This search covers 11 crystals of two elements. The target is a band gap of 3.358 eV, within 0.300 eV. We run evGW0@r2SCAN in VASP for one candidate at a time. The structures used here come from an earlier relaxation with r2SCAN, which is another method. The mean atomic mass of each candidate is already known. It is listed below.

```
candidate	mean atomic mass (u)
SiC (P6_3mc)	20.0
AuP2 (P2_1/c)	86.3
TiO2 (Fd-3m)	26.6
Al2O3 (Cmc2_1)	20.4
CaF2 (fluorite)	26.0
Ag2Te (Cmcm)	114.4
GeO2 (Fd-3m)	34.9
Ag2Se (Cmcm)	98.2
GeC (wurtzite)	42.3
In2O3 (C2/m)	55.5
Al2O3 (C2/m)	20.4
```

This rule holds for crystals of two elements in earlier results: if the mean atomic mass is higher, the band gap is mostly smaller. It guides the search.

1. The first candidate is AuP2. The calculation gives 0.261 eV.
2. The result is too low. Next comes a crystal with a lower mean atomic mass. We take In2O3 (55.5 u) and get 2.366 eV.
3. From the last two points, a straight line suggests a mean atomic mass near 41.0 u. We take GeC, which has 42.3 u. The result is 3.293 eV.

This is the crystal we were looking for.